Tuning TiSb (CsCl type) to a wanted volume per atom by varying the pressure

We want the pressure at which TiSb (CsCl type) has a volume per atom of 19.3 Å³, give or take 0.1 Å³. The runs below use r2SCAN in the unnamed code. Only the following settings are available for the runs: -2, -1, 0, 0.9, 2.1, 4.5, 9, 15, 22.5 and 30 GPa.

The run at -1 GPa is the starting point, and it yields 19.9 Å³. The value so far is too high. Since pressure lowers the volume per atom, the next setting to try is 4.5 GPa, and that gives 19.0 Å³. From the last two results, a straight line hits the target at roughly 2.67 GPa. The nearest setting, 2.1 GPa, gives 19.4 Å³. That meets the target within the tolerance, and the search ends here.